Aim: find which of 16 crystals of three elements reaches a volume per atom of 33.4 Å³, give or take 0.9 Å³. Method PET-MAD-S 1.6, program UPET 0.3.1, one crystal at a time.

For all candidates the mean atomic mass is known beforehand, as listed here:

```
candidate     structure  mean atomic mass (u)
Ti3TaC4           Pm-3m                    47
Si2Sn3C3             Pm                    56
NbVN2             P-6m2                    43
Pb5Te3Se2          R-3m                   158
Sn3PbF8           Pm-3m                    60
YBiCl6           P4/mmm                    64
WGeTe8             P422                   128
InAg6Sn          P4/mmm                   110
Mg2ZnO3            Immm                    27
TiVGe4             F222                    65
Mg2In3Ag3         P-6m2                    90
Hg4SeS3            P3m1                   122
Ta3WC4             C2/c                    97
AlIn2N3            Imm2                    50
ScInGe     half-Heusler                    77
GeSnS2           P4/mmm                    64
```

For crystals of three elements, earlier results suggest that the volume per atom is mostly larger where the mean atomic mass is higher. I pick candidates on that basis.

Run 1 is Sn3PbF8, giving 16.6 Å³.

Since the value is too low, I pick WGeTe8, whose mean atomic mass is higher at 128 u. Result: 32.5 Å³.

This is the crystal I was looking for, and the search ends after two runs.